Target volume per atom of MnNi (CsCl type): determination of the biaxial strain in the (001) plane

The biaxial strain in the (001) plane is sought at which MnNi (CsCl type) has a volume per atom of 11.618 Å³ within 0.007 Å³. Each run is an MEAM calculation in LAMMPS. Settings other than -0.5, 0, +0.5 and +1 % are not available.

The first run, at 0 %, gives 11.679 Å³. The result exceeds the target, and one run cannot show the way, so a run at -0.5 % follows. It yields 11.824 Å³. Turning to the other side, a run at +1 % gives 11.606 Å³.

The target lies between the results at 0 % and +1 %, so the next run is at +0.5 %, between them. It gives 11.623 Å³. The result is within the tolerance, so the search stops here, after four runs. Exactly 11.618 Å³ lies at about +0.647 %, by interpolation between runs.